This search looks for the thickness of a hydrogen-capped film with (11-20) faces that gives Ge3Sn (R3m) an ionisation energy of 4.377 eV, within 0.010 eV. All runs use RPBE in VASP. Before these calculations, the geometries were relaxed with PBE. Calculations can be done for 6.4, 8.5, 10.6 and 12.7 Å and for no other settings.

Run 1, at 6.4 Å: 4.600 eV.
Run one was at an extreme setting. The value was above the target. Only one direction is left to search. 10.6 Å was tried next. Result: 4.377 eV.
The target was 4.377 eV. This result is within the tolerance. No further runs are needed.